We searched for the pressure that gave LuVO4 (I4_1/amd) an elastic constant C33 of 337 GPa, within 3 GPa. The calculations used PBEsol in VASP 6.6.1. The answer had to come from runs at 0, 3, 6 and 9 GPa. Those were the only settings allowed.

A first run at 0 GPa came out at 318 GPa.
The first run had used the setting at one end of the range. Its result was too low. Only settings on one side were left. The next was 6 GPa. It gave 352 GPa.
A straight line through the last two runs reached the target at about 3.4 GPa. The nearest available setting was 3 GPa. It gave 336 GPa.
The run at 3 GPa gave 336 GPa and met the target. We stopped after three runs.